**Finding the biaxial strain in the (0001) plane that gives Si2Ge3Sn2C (R3m) a chosen density**

For Si2Ge3Sn2C (R3m), we want the biaxial strain in the (0001) plane that gives a density of 5.256 g/cm³ within 0.010 g/cm³. Calculations with PET-MAD-S 1.6 in UPET settle this. Keep in mind that runs can be done only at -3, -2, -1 and 0 %.

We start at −2 % and obtain 5.180 g/cm³. The current result is too low. We know that stretching a crystal usually lowers its density, so we move to −3 %, and the value there is 5.258 g/cm³. This meets the target of 5.256 g/cm³ within the tolerance, so no further runs are needed. In total the search took two runs.